# Search among crystals of three elements for a crystal with a prescribed band gap

Among 12 crystals of three elements, we searched for one with a band gap of 4.38 eV, within 0.20 eV, calculating one candidate at a time with CP2K 2026.2 at the LDA level.

The previously known mean atomic masses of the candidates are collected in the following table.

```
candidate,structure,mean atomic mass (u)
Y2Ge2O5,P-3m1,45
CdSe3N,C2/m,73
Na8Se3O,Pm-3m,36
YGaN2,P3m1,47
Si4GeC3,P-43m,28
CdCoTe2,R3m,107
In2CoNi,P4/mmm,87
SiSeS,P3m1,46
AlGa4P5,I-4m2,46
MgZn3Te4,P3m1,91
ZrSiO4,P2,31
AlBN2,Pca2_1,16
```

Earlier results for crystals of three elements show that those with a higher mean atomic mass mostly have a smaller band gap. This guides the choice among the candidates. Calculated first, SiSeS has a band gap of 0.53 eV. The value lies below the target, and the next candidate, AlBN2, has a lower mean atomic mass of 16 u. It yields 4.49 eV. As this value agrees with 4.38 eV within the tolerance, this is the crystal sought, and the search ends here.